Which of 8 crystals of space group P4/mmm that contain iodine reaches a minimum direct gap of 0.461 eV, within 0.100 eV? We answer by computing candidates in turn with LDA in FLEUR MaX-R8.1. The crystal structures were relaxed beforehand with PBEsol. The following table gives the known mean atomic mass for all candidates.

```json
[
  {"candidate": "K3BaSe2I", "mean atomic mass (u)": 77},
  {"candidate": "Cs3RbIBrCl2", "mean atomic mass (u)": 95},
  {"candidate": "CsRbPb2I6", "mean atomic mass (u)": 139},
  {"candidate": "RbPbI2Br", "mean atomic mass (u)": 125},
  {"candidate": "Cs3I2Br", "mean atomic mass (u)": 122},
  {"candidate": "Tl2SnPbI6", "mean atomic mass (u)": 150},
  {"candidate": "Cs3KIBrCl2", "mean atomic mass (u)": 89},
  {"candidate": "Cs2SnPbI6", "mean atomic mass (u)": 135}
]
```

The choice of candidates follows a trend in earlier results for crystals of space group P4/mmm that contain iodine. There, a higher mean atomic mass mostly comes with a smaller minimum direct gap.

1. Our first candidate, Cs3I2Br, yields 3.670 eV.
2. The value lies above the target, so we move to a higher mean atomic mass. Tl2SnPbI6 has 150 u and gives 0.458 eV.

This lies within the tolerance, so this crystal is the one looked for.